We want to find the biaxial strain in the (110) plane at which Ga2InP3 (I-4m2) has a minimum direct gap of 1.102 eV, allowing 0.010 eV either way. Each run is a calculation with PBE+D3 in SIESTA 5.4.2. The geometry of each crystal comes from an earlier relaxation with PBEsol, a separate method. Runs are available at 0, +0.75, +1.5 and +2.25 % and at no other settings.

Starting at +1.5 %, the calculation returns 1.200 eV. That is too high. With one run we cannot yet tell which way to go, so we try 0 % next and get 1.387 eV. Drawing a straight line through the last two results, we expect the target near +2.29 %. We run at +2.25 %, the closest setting we can use, and get 1.102 eV. This is within the tolerance of the target, so the search ends here after three runs.

The table below lists every run described above, in the order in which it was made.

```
strain (%),minimum direct gap (eV)
1.5,1.200
0,1.387
2.25,1.102
```